## Searching crystals of space group R3m for a target mean nearest-neighbour distance

Which of 14 crystals of space group R3m has a mean nearest-neighbour distance of 2.253 Å, within 0.030 Å? Candidates were calculated one after another with LAK in VASP 6.6.1. The table below lists the known mean atomic mass of each candidate.

```json
[
  {"candidate": "NaAsSe2", "mean atomic mass (u)": 64.0},
  {"candidate": "MgHgTe2", "mean atomic mass (u)": 120.0},
  {"candidate": "In2O3", "mean atomic mass (u)": 55.5},
  {"candidate": "LiBrO3", "mean atomic mass (u)": 27.0},
  {"candidate": "HfTa2MoC4", "mean atomic mass (u)": 85.5},
  {"candidate": "In2BiP", "mean atomic mass (u)": 117.4},
  {"candidate": "InAlSb2", "mean atomic mass (u)": 96.3},
  {"candidate": "ZrTiCN", "mean atomic mass (u)": 41.3},
  {"candidate": "Ti3C2", "mean atomic mass (u)": 33.5},
  {"candidate": "Si3Ge5", "mean atomic mass (u)": 55.9},
  {"candidate": "KLaTeS", "mean atomic mass (u)": 84.4},
  {"candidate": "CdHg3S4", "mean atomic mass (u)": 105.3},
  {"candidate": "Ti6VC2N5", "mean atomic mass (u)": 30.9},
  {"candidate": "Hf2Ti2WC5", "mean atomic mass (u)": 69.7}
]
```

Among crystals of space group R3m, a higher mean atomic mass has mostly gone with a larger mean nearest-neighbour distance in earlier results. The search was guided by this relation.

The first candidate, Si3Ge5, gives a mean nearest-neighbour distance of 2.433 Å.

Next, ZrTiCN was chosen for its lower mean atomic mass of 41.3 u, since the previous value was too high. It yields 2.229 Å.

Since its value matches the target of 2.253 Å within the tolerance, this crystal is the one that was looked for.